Calculations with PBE in SIESTA 5.4.2 are used to find at which share of Hf replaced by Zr the band gap of BaSrHf2O6 (P4/mmm) comes to 3.258 eV, within 0.020 eV. The crystal structures were relaxed beforehand with PBEsol. Runs are possible only at 0, 25, 50, 75 and 100 %.

The first run, at 50 %, gives 3.392 eV.
The value is above the target. To find the direction, we run at 0 % and get 3.649 eV.
A linear estimate from the last two runs puts the target near 76 %. We run at 75 %, the closest setting, and get 3.272 eV.
This is within the tolerance, so the search ends.